The question is which strain along [110] under uniaxial stress brings the minimum optical phonon frequency of ZrSiO4 (I4_1/amd) to 138.70 cm⁻¹ within 0.60 cm⁻¹. I calculate this with r2SCAN in the unnamed plane-wave code. The available settings are -4.5, -3, -1.5 and 0 %, and I have no runs between them.

At -1.5 %, the first result is 134.41 cm⁻¹.
Too low so far. Since a single run does not fix the direction, I run at -4.5 % as well and get 126.00 cm⁻¹.
A linear estimate from the last two runs puts the target near 0.0 %, so I run at 0 %, the closest available setting. It gives 138.67 cm⁻¹.
That is close enough to the target of 138.70 cm⁻¹, and the search ends here.